Selecting from films with (100) faces that contain boron by surface energy

Calculations with PBE in Quantum ESPRESSO, one candidate at a time, are to find which of 9 films with (100) faces that contain boron has a surface energy of 3.15 J/m² within 0.07 J/m². For each candidate the mean nearest-neighbour distance is known from earlier calculations and appears in the following table.

| candidate | crystal structure | film | mean nearest-neighbour distance (Å) |
|---|---|---|---|
| ScNbB2(100) | Pmn2_1 | 6.3 Å | 2.0464 |
| FeCoB2(100) | Pmn2_1 | 4.5 Å | 1.9386 |
| Mo3B2(100) | P4/mbm | 9.0 Å | 2.1223 |
| TiNbB2(100) | Pmn2_1 | 9.3 Å | 2.0501 |
| NiPdB(100) | Pmn2_1 | 4.6 Å | 1.9736 |
| B3AsN2(100) | C2/m | 10.8 Å | 1.5954 |
| LiGeBO4(100) | I-4 | 9.1 Å | 1.5779 |
| YNi2B2C(100) | I4/mmm | 5.3 Å | 1.8330 |
| Nb3B2(100) | P4/mbm | 6.2 Å | 2.1346 |

Among films with (100) faces that contain boron, a larger mean nearest-neighbour distance has mostly come with a higher surface energy in earlier results, which guides the selection.

Starting with LiGeBO4(100), the result is 1.43 J/m². Since the result is too low, FeCoB2(100) is taken next, with its larger mean nearest-neighbour distance of 1.9386 Å. It gives 3.01 J/m². A straight line through the two latest results suggests a mean nearest-neighbour distance near 1.9706 Å. The remaining crystal closest to it is NiPdB(100) (1.9736 Å), with a result of 2.05 J/m². The rule of thumb fails for NiPdB(100), whose result moved away from the target, so more than the mean nearest-neighbour distance is at work. The search goes on. Since the result is too low, Nb3B2(100) is taken next, with its larger mean nearest-neighbour distance of 2.1346 Å. It gives 3.11 J/m². This crystal is therefore the one sought, found after four runs.